### Screening crystals that contain barium for a target elastic constant C12

The search covers 10 crystals that contain barium, with the goal of an elastic constant C12 of 12 GPa within 3 GPa. One candidate at a time is calculated with PBE, run in GPAW. The table below gives the formation energy of each candidate, taken from earlier calculations.

| candidate | structure | formation energy (eV/atom) |
|---|---|---|
| BaCa2AsP | P4mm | −1.04 |
| Ba2ZrTiO6 | Fm-3m | −3.17 |
| Ba2InAgO4 | P4/mmm | −1.80 |
| BaAlGa | P-6m2 | −0.34 |
| BaCd2AsP | P4mm | −0.52 |
| BaLiBi | P-62m | −0.81 |
| Ba2TiTaO6 | Fm-3m | −3.00 |
| Ba2NbBiO6 | Fm-3m | −2.44 |
| BaZn2TeC | P3m1 | −0.02 |
| BaIrO3 | cubic perovskite | −1.46 |

Earlier results for crystals that contain barium show that those with a higher formation energy mostly have a lower elastic constant C12. This trend guides the choice of the next candidate.

1. Starting with Ba2InAgO4, we obtain 45 GPa.
2. Since the last result is too high, BaLiBi is chosen next for its higher formation energy of −0.81 eV/atom. The calculation gives 17 GPa.
3. A straight line through the last two results puts the target at a formation energy of about −0.63 eV/atom. Of the crystals left, BaCd2AsP comes nearest (−0.52 eV/atom), and it gives 14 GPa.

BaCd2AsP meets the target of 12 GPa with 14 GPa, after three runs.